At which strain along [0001] under uniaxial stress does the uniaxial stress of Mn6GaSn (P-6m2) come to 1.956 GPa, within 0.500 GPa? Calculations with PBEsol in the unnamed plane-wave code answer this. The set of permitted settings is -1.6, -0.8, +0.8 and +1.6 %. Runs outside this set are not possible.

The search starts at +1.6 %, which gives 4.527 GPa. Value so far: too high. Known behaviour: more stretching needs more tensile stress. Next setting: -0.8 %, result -2.195 GPa. A straight line through the last two runs reaches the target at about +0.68 %. The nearest available setting is +0.8 %, which gives 2.209 GPa. The target of 1.956 GPa is met within tolerance, and the search stops here.

The table below lists every run described above, in order of execution.

```
strain (%)  uniaxial stress (GPa)
1.6                         4.527
-0.8                       -2.195
0.8                         2.209
```